The biaxial strain in the (001) plane at which the strain normal to the plane of YAl3In2N6 (Cm) comes to -0.49 %, within 0.09 %, is sought. Calculations were performed with PBEsol in VASP. No settings other than -1, -0.5, +0.5 and +1 % were considered in the calculations.

A first run is made at -0.5 %. It gives 0.47 %. The next run used +0.5 %, which gave -0.47 %. This setting was chosen on the side indicated by physics, since a crystal that is stretched in a plane usually gets thinner across it and the preceding value was too high. The target -0.49 % is thereby reached within the tolerance, and no further runs were made.